# Crystals of three elements selected by minimum direct gap

Among 12 crystals of three elements, one with a minimum direct gap of 1.2 eV within 0.1 eV is sought. Candidates are calculated one after another using r2SCAN in VASP. Each candidate's formation energy has been determined in earlier calculations. The values are as follows.

| candidate | formation energy (eV/atom) |
|---|---|
| K5NaS3 (P-62m) | -1.0841 |
| MgSnS3 (Cm) | -0.8300 |
| WTeO6 (P6/mmm) | -1.6084 |
| Cu4ICl3 (P-43m) | -0.4761 |
| Sn5PbTe6 (C2/m) | -0.3021 |
| HfTiS4 (P2_1/m) | -1.5509 |
| Cu2PbS2 (I4/mmm) | -0.3465 |
| Cd5Se2S3 (I-4m2) | -0.7740 |
| Na3BrCl2 (P-6m2) | -1.9799 |
| Zn5SeS4 (Imm2) | -0.9508 |
| HfTiSe4 (I4_1/amd) | -1.0973 |
| MgV2O6 (C2/m) | -2.6899 |

The choice of candidates rests on a trend seen in earlier results for crystals of three elements, where a higher formation energy mostly comes with a smaller minimum direct gap.

Na3BrCl2 is taken first and gives 4.7 eV. As the result exceeds the target, the next candidate has a higher formation energy. This is Sn5PbTe6, at -0.3021 eV/atom, which gives 0.3 eV. A linear estimate from the last two results puts the target near a formation energy of -0.6453 eV/atom. The nearest remaining candidate is Cd5Se2S3, at -0.7740 eV/atom, which yields 1.2 eV. The result matches the target of 1.2 eV within the tolerance, so this is the crystal that was looked for.